### Searching films with (001) faces for a target ionisation energy

Which of these 12 films with (001) faces has an ionisation energy of 5.683 eV, within 0.100 eV? We find out by running r2SCAN in VASP on one candidate at a time. Earlier calculations tell us the mean nearest-neighbour distance of all the candidates. Let us write them down.

```
candidate     crystal structure    film  mean nearest-neighbour distance (Å)
LaAs(001)             rock salt  15.5 Å                                3.049
MgO(001)              rock salt  10.4 Å                                2.091
YWN3(001)                  C2/c  11.6 Å                                1.926
ZnS(001)               P4_2/mnm   7.6 Å                                2.250
CsI(001)              rock salt  11.7 Å                                3.871
BaWO4(001)               I4_1/a   9.4 Å                                1.947
TaNO(001)                P2_1/c   5.2 Å                                1.917
PdSe2(001)                 Pa-3   6.2 Å                                2.468
Cu2S(001)              P4_32_12  13.0 Å                                2.237
AgReO4(001)              I4_1/a   5.7 Å                                1.861
Ta2ZnO6(001)           P4_2/mnm   4.6 Å                                1.860
CaI2(001)                  Pnnm   6.8 Å                                3.040
```

For films with (001) faces, earlier results tell us something useful: when the mean nearest-neighbour distance is larger, the ionisation energy is mostly lower. So we let the mean nearest-neighbour distance steer the search.

Our first calculation, for MgO(001), gives an ionisation energy of 5.446 eV. That is too low, so we pick a crystal with a smaller mean nearest-neighbour distance: YWN3(001), at 1.926 Å, which gives 5.753 eV. Here we find it: this is the crystal we are after.